The aim is to find, among 12 crystals of three elements, one with a Young's modulus of 523 GPa (tolerance 8 GPa). Candidates are calculated one by one using PET-OMat-S in UPET. For each candidate, the mean nearest-neighbour distance is already known from earlier calculations and is given here.

```
candidate  structure  mean nearest-neighbour distance (Å)
GeSn3C2       P6_3mc                                2.290
Ta3WN4          P2/m                                2.227
Hf3Ni4Si          Pm                                2.507
Fe2PdPt         Pmm2                                2.664
Al6CuRu        P-6m2                                2.513
Ni3IrSi2       P-3m1                                2.376
YTlSe2          R-3m                                3.003
V6PN2          P-31c                                2.044
Mn2FeCo5        C2/m                                2.453
Sn2TeSe         R-3m                                3.097
Nb2AsP            Cm                                2.568
Hf4Te3S5          Cm                                2.631
```

For crystals of three elements, earlier results link a larger mean nearest-neighbour distance to a lower Young's modulus in most cases, so candidates were chosen with this in mind. First candidate: Sn2TeSe, 48 GPa. The value is below the target, so Ta3WN4 is chosen for its smaller mean nearest-neighbour distance of 2.227 Å. Its result is 522 GPa. As this is close enough to the target of 523 GPa, no further crystals were examined.